**Search over pressure for a chosen density of TiRu (CsCl type)**

Using PET-OMat-S in UPET, I searched for the pressure at which TiRu (CsCl type) has a density of 8.455 g/cm³, to within 0.009 g/cm³. The available runs cover 0, 1.5, 3 and 4.5 GPa and nothing in between.

At 3 GPa the result is 8.579 g/cm³. At this point the value was too high, and it is known that pressure raises the density. Following that, I tried 0 GPa, which gave 8.459 g/cm³. This lies close enough to the target of 8.455 g/cm³, and I stopped after two runs.